To find the thickness of a film with (110) faces at which the density of states near the Fermi level of AlCo (CsCl type) comes to 0.61 states/eV per atom, give or take 0.02 states/eV per atom, I did a series of PBE runs in SIESTA. Runs are possible at 6, 8, 10 and 12 Å and at no other settings.

Starting at 8 Å, I get 0.75 states/eV per atom.

That is too high, and one run does not show which way to go, so I tried 6 Å. It gives 0.91 states/eV per atom.

This went the wrong way, and the next run is at 10 Å instead, with 0.62 states/eV per atom.

This lies within the tolerance, which ends the search after three runs.